An elastic constant C11 of 153 GPa, within 5 GPa, is to be found among 13 crystals of space group P3m1. Calculations with PET-OMat-S in UPET 0.3.1 are carried out for one candidate at a time.

From earlier calculations, the volume per atom is known for each of the candidates. The table below gives these values.

| candidate | volume per atom (Å³) |
|---|---|
| Si3Sn | 23.934 |
| Pb8Te3Se4S | 39.349 |
| Al6As5P | 23.081 |
| Al3In3PN5 | 14.445 |
| AlGa2P3 | 20.869 |
| Zn5FeTe6 | 29.509 |
| Mg2HgAs2 | 22.356 |
| GaInSb2 | 33.356 |
| Al2InSb3 | 32.234 |
| Al5GaSb3As3 | 26.884 |
| CoNiPI | 20.205 |
| MgMnTe2 | 33.390 |
| CoNiPd | 12.529 |

Earlier results for crystals of space group P3m1 show that those with a larger volume per atom mostly have a lower elastic constant C11. This is used to guide the choice of candidates.

As the first candidate, Si3Sn is taken. Its elastic constant C11 comes out as 123 GPa.

To raise the result, a crystal with a smaller volume per atom is required, and AlGa2P3, with 20.869 Å³, is selected. It gives 151 GPa.

This crystal meets the target of 153 GPa within the tolerance and is thus the one that was sought. The search required two runs.